At which biaxial strain in the (010) plane does the volume per atom of Al3InAs2P2 (Pmm2) come to 23.078 Å³, within 0.090 Å³? Calculations with MACE-MPA-0 in MACE 0.3.16 are used to answer this. The available settings were limited to -1.5, 0, +1.5 and +3 %.

The first run, at 0 %, gives 23.303 Å³.

It is known that stretching a crystal usually gives it more volume. With the current value too high, this points to −1.5 %, and the result there is 22.875 Å³.

The search ends without a match. Settings −1.5 % and 0 % are neighbours and their results bracket 23.078 Å³, yet both fall outside the tolerance. Of the two, −1.5 % comes closest at 22.875 Å³. Linear interpolation puts the target at about −0.8 %.